For GaInP2 (Cm), we search for the share of In replaced by Al that gives a band gap of 1.46 eV within 0.02 eV. The calculations use PBEsol in ABINIT 10.8.3. Calculations are possible at 0, 33.3, 66.7 and 100 % and at no intermediate or further settings.

The search begins at 66.7 %, where the result is 1.42 eV. This lies below the target, and a single run does not show which way to go, so we make a second run at 33.3 %, which gives 1.25 eV. The result moves away from the target. A run on the other side, at 100 %, gives 1.46 eV. This lies within the tolerance of the target, so the search ends.